At what pressure does the band gap of H5C7 (P2_1) reach 3.43 eV, to within 0.01 eV? We answer this with calculations using non-SCC DFTB+LJ in DFTB+. We did not relax the structures with the same method: that step had already been done with r2SCAN+D3(BJ). Only the settings 0, 1.5, 3 and 6 GPa are open to calculation, and no values in between can be tried.

Our first calculation is made at 1.5 GPa. It gives 3.34 eV. This is too low, and a single run does not tell us which way to go. A second run at 3 GPa gives 3.27 eV. A straight line through the last two runs reaches the target at about -0.4 GPa. The nearest setting available is 0 GPa, which gives 3.43 eV. This is within the tolerance, and the search ends here after three runs.